Determination of the biaxial strain in the (0001) plane at which BaTiO3 (R3m) attains a target minimum direct gap

The aim was to find the biaxial strain in the (0001) plane for which the minimum direct gap of BaTiO3 (R3m) equals 2.85 eV to within 0.04 eV. To this end, vdW-DF-cx calculations were run with SIESTA 5.4.2. Calculations can be performed only at the following settings: -2.4, -1.2, 0, +1.2 and +2.4 %.

The first run, at 0 %, gave 2.54 eV. With the value below the target and only one run available, a second point was required. At +1.2 %, 2.69 eV was obtained.

A linear estimate from the two most recent runs gives about +2.5 %. Since +2.4 % is the nearest available setting, it was used. The result was 2.83 eV. The tolerance is met, and the search is concluded with three runs in total.